This section looks for one among 12 crystals of space group P2/m with a maximum zone-centre phonon frequency without LO shift of 929.58 cm⁻¹, within 20.00 cm⁻¹. Candidates are calculated one at a time with PET-OMat-S in UPET.

The following table collects known values. It lists the bulk modulus of each candidate, as found in earlier calculations.

| candidate | bulk modulus (GPa) |
|---|---|
| BaCaMg4Bi4 | 32.41 |
| CrNiB8 | 248.32 |
| SrEuMg4Sb4 | 37.08 |
| Mn6Ni5Pt | 172.99 |
| Zr2TiN3 | 239.84 |
| Ti2CoRuSi8 | 128.03 |
| LiV2AgO4 | 121.01 |
| MnFe2CoPt2 | 188.28 |
| Ge4Te2SeS | 49.25 |
| ZrTi2VN4 | 251.55 |
| TiTaPt2Si4 | 159.29 |
| CrRuB8 | 262.14 |

For crystals of space group P2/m, a higher bulk modulus mostly goes with a higher maximum zone-centre phonon frequency without LO shift. The search uses this as a guide.

The first candidate is TiTaPt2Si4. Its maximum zone-centre phonon frequency without LO shift comes out as 392.32 cm⁻¹. The value is too low. So the search moves to a higher bulk modulus. The next candidate is CrRuB8 (262.14 GPa), which gives 922.82 cm⁻¹. This is the crystal that was looked for. The search ends here.